Among 13 crystals that contain titanium, I searched for one whose formation energy is -1.68 eV/atom to within 0.10 eV/atom. Each candidate was calculated separately with PBE in the unnamed code.

The table below gives the mean nearest-neighbour distance of each candidate, taken from earlier calculations.

| candidate | structure | mean nearest-neighbour distance (Å) |
|---|---|---|
| TiVW2 | P2/m | 2.6614 |
| HfTi2N3 | P2_1/m | 2.1348 |
| TiVSi2Ge2 | F222 | 2.5556 |
| ZrHfTi2N4O2 | P1 | 1.9642 |
| Sr2TiSnO6 | Pmm2 | 2.1039 |
| Li2TiF6 | P4_2/mnm | 1.9255 |
| Sr2TiSnO6 | I4/m | 2.1143 |
| TiSi | Cmmm | 2.6410 |
| TiGe2 | Immm | 2.7658 |
| HfTi2Ta2NbN6 | Pmm2 | 2.1710 |
| SrCaTi2O6 | I-42m | 2.0808 |
| TiGeO4 | Cmmm | 1.9277 |
| BaCaTi2O6 | R3m | 2.0141 |

Earlier results for crystals that contain titanium show that those with a larger mean nearest-neighbour distance mostly have a higher formation energy. I use this to guide the choice. I began with BaCaTi2O6, whose formation energy I calculated as -3.08 eV/atom. The result is below the target. Next came TiVSi2Ge2, with a larger mean nearest-neighbour distance of 2.5556 Å, which gave -0.37 eV/atom. To bring the value down, I picked HfTi2Ta2NbN6, with a smaller mean nearest-neighbour distance (2.1710 Å), and got -1.30 eV/atom. The result is above the target. Next came SrCaTi2O6, with a smaller mean nearest-neighbour distance of 2.0808 Å, which gave -3.13 eV/atom. By a linear estimate from the last two results, the target corresponds to a mean nearest-neighbour distance near 2.1523 Å. The closest candidate left is HfTi2N3, at 2.1348 Å. It gave -1.68 eV/atom. That matches the target of -1.68 eV/atom within the tolerance, so this is the crystal I was after.